The study seeks the strain along [001] under uniaxial stress at which K2Ag2TeSe (P4mm) has a volume per atom of 27.354 Å³, within 0.020 Å³. We run PET-OMat-S+D3(BJ) in UPET to find it. Runs are available at 0, +0.8, +1.6 and +2.4 % and at no other setting.

At 0 %, the first calculation yields 27.116 Å³. It is known that stretching a crystal usually gives it more volume. As the present result is too low, the search continues with +0.8 % and finds 27.197 Å³. The last two runs define a straight line that hits the target at about +2.35 %. We calculate at the nearest available setting, +2.4 %, which gives 27.390 Å³. With the target between the values at +0.8 % and +2.4 %, we try +1.6 %, between the two, and get 27.293 Å³. Between +1.6 % and +2.4 %, two adjacent settings, the result passes through 27.354 Å³. Neither setting comes within the tolerance, and the search ends here. +2.4 % lies closest with 27.390 Å³. A straight line through both results meets the target at about +2.10 %.